Target: a minimum direct gap of 4.825 eV ± 0.010 eV for Mg2SiO4 (Pnma). Parameter varied: pressure. Method: PBEsol, GPAW. Calculations can be carried out at the following settings only: 0, 1.5, 3, 4.5 and 6 GPa.

At 0 GPa the first result is 4.678 eV.

Since the result at the extreme setting was already too low, the search continues on the one remaining side with 1.5 GPa, which gives 4.751 eV.

The last two runs, joined by a straight line, place the target at about 3.0 GPa. At 3 GPa, the nearest setting available, the result is 4.821 eV.

The result agrees with the target of 4.825 eV to within the tolerance, so the search is complete after three runs.